Among 11 crystals that contain titanium, one with a formation energy of -1.39 eV/atom, within 0.04 eV/atom, was sought by calculating candidates in sequence with VASP 6.6.1 and PBE+D3(BJ). I list below the mean nearest-neighbour distance of the candidates, as known from earlier calculations.

```
candidate,structure,mean nearest-neighbour distance (Å)
ZrTiBr2N2,Pmm2,2.2599
Hf2TiTa2Se10,P3m1,2.6125
Ti2ReWS8,P3m1,2.4059
TiSn2S6,P-3m1,2.5256
TiAlO3,P3m1,1.8549
Ti4TeSe6S,P3m1,2.5354
TiSnSe2S2,Cm,2.5061
TiVTe4,P2/m,2.7081
TiTaSe4,P-6m2,2.5781
Ti2W2SeS7,Pm,2.4140
TiWTeSe3,P3m1,2.5788
```

The choice was guided by earlier results for crystals that contain titanium, in which a larger mean nearest-neighbour distance mostly came with a higher formation energy.

A first calculation for TiWTeSe3 gave -0.64 eV/atom.

The value was too high. ZrTiBr2N2 has a smaller mean nearest-neighbour distance (2.2599 Å) and gave -1.62 eV/atom.

I estimated the required mean nearest-neighbour distance at about 2.3347 Å with a straight line through the last two points. Ti2ReWS8, at 2.4059 Å, was the closest match left and gave -0.96 eV/atom.

I found no crystal that meets the target of -1.39 eV/atom. Judging by the values obtained and by the rule used to choose candidates, the sought crystal would have a mean nearest-neighbour distance from 2.2599 Å to 2.4059 Å. None of the candidates not yet computed lies in this interval. Of those computed, ZrTiBr2N2 came closest, with -1.62 eV/atom.